The aim is the strain along [11-20] under uniaxial stress that brings the band gap of CaMg2Sb2 (P-3m1) to 1.991 eV, within 0.001 eV. Calculations with TASK in GPAW answer this. All crystal structures were relaxed beforehand with PBE. The accessible settings are limited to -1, -0.5, 0, +0.5 and +1 %.

The calculation at 0 % comes first and gives 1.984 eV.
The value is too low. Since a single run gives no direction, a second run follows at +1 %, giving 1.892 eV.
The result moved away from the target, so the next run is at -1 % in the opposite direction. It gives 1.991 eV.
This meets the target within tolerance, which ends the search.

All runs described above are listed below in the order in which they were performed.

```
strain (%),band gap (eV)
0,1.984
1,1.892
-1,1.991
```